Which of 12 crystals of space group Cm has a band gap of 3.06 eV, within 0.10 eV? The band gap is calculated with PBEsol in VASP, one candidate at a time. The following table lists the formation energy for every candidate, taken from earlier calculations.

\begin{tabular}{lr}
\hline
candidate & formation energy (eV/atom) \\
\hline
Ca5MgSe6 & -1.62 \\
Y2VInO7 & -2.82 \\
AlInBP3 & -0.22 \\
In5As4P & -0.19 \\
Ga5InAs3P3 & -0.30 \\
ZnCd3SeS3 & -0.63 \\
MgVAsO6 & -2.05 \\
Ge4SnC & 0.44 \\
Cd5PbTeS5 & -0.50 \\
SnPI & -0.08 \\
TiTaNb5N7 & -1.32 \\
GaIn2Sb3 & -0.08 \\
\hline
\end{tabular}

Earlier results for crystals of space group Cm show that those with a higher formation energy mostly have a smaller band gap. This guides the choice among the candidates.

First comes ZnCd3SeS3. Its band gap is 0.96 eV.

The value is too low. With a lower formation energy of -2.05 eV/atom, MgVAsO6 is next and gives 2.19 eV.

To raise the result, a crystal with a lower formation energy is taken: Y2VInO7 (-2.82 eV/atom). Its result is 3.10 eV.

The result lies within the tolerance, so this crystal is the one sought. The search took three runs.